# Finding the biaxial strain in the (001) plane that gives Nb2MoO8 (Cmm2) a chosen density

We want the biaxial strain in the (001) plane that brings the density of Nb2MoO8 (Cmm2) to 4.324 g/cm³, to within 0.010 g/cm³. Calculations with PBEsol in VASP 6.6.1 are used to find it. Only the settings 0, +1, +2 and +3 % can be used for runs.

Our first setting is 0 %. The result is 4.463 g/cm³. The current value is too high. Since stretching a crystal usually lowers its density, the next setting has to lie on the side that corrects this, which is +1 %. It gives 4.395 g/cm³. Fitting a straight line to the last two runs places the target at about +2.0 %. We take +2 %, the nearest available setting, which yields 4.325 g/cm³. With that, the target is reached within the tolerance and the workflow stops.

For reference, all of the runs are collected here in the order they were carried out.

| strain (%) | density (g/cm³) |
|---|---|
| 0 | 4.463 |
| 1 | 4.395 |
| 2 | 4.325 |